At what strain along [001] under uniaxial stress does Ba3Ti2TaO9 (Cmmm) have a transverse strain of 0.31 %, within 0.03 %? This is determined by calculation, using SevenNet-l3i5 in SevenNet 0.13.0. For this study, calculations are possible at -1, -0.5, +0.5 and +1 % and at no other setting.

We began at +0.5 %, which gives -0.16 %. The result stands too low, and a crystal that is stretched in one direction usually shrinks across it. On that basis -0.5 % is chosen next and gives 0.16 %. A straight line through the last two runs suggests -0.97 %. The nearest setting that can be used is -1 %, giving 0.31 %. The result is within tolerance of the target of 0.31 %, and the search closes here.

All calculations referred to above are set out below in the order performed.

```
strain (%)	transverse strain (%)
0.5	-0.16
-0.5	0.16
-1	0.31
```